At which strain along [001] under uniaxial stress does the transverse strain of Al4SbAs3 (P-43m) come to -0.53 %, within 0.10 %? Calculations with PBEsol+D3(BJ) in VASP 6.6.1 answer this. Runs can only be set up at the following settings: -3, -1.5, +1.5 and +3 %.

The first run, at -1.5 %, gives 0.53 %. So far the result is too high, and it is known that a crystal that is stretched in one direction usually shrinks across it. The search therefore continues with +3 % and obtains -1.00 %.

From a linear estimate based on the last two runs, the target lies near +1.6 %. The closest setting we can use is +1.5 %, giving -0.51 %. This result lies within the tolerance, and the search ends here.

In the table that follows, the runs described above are given in the same order as they were run.

| strain (%) | transverse strain (%) |
|---|---|
| -1.5 | 0.53 |
| 3 | -1.00 |
| 1.5 | -0.51 |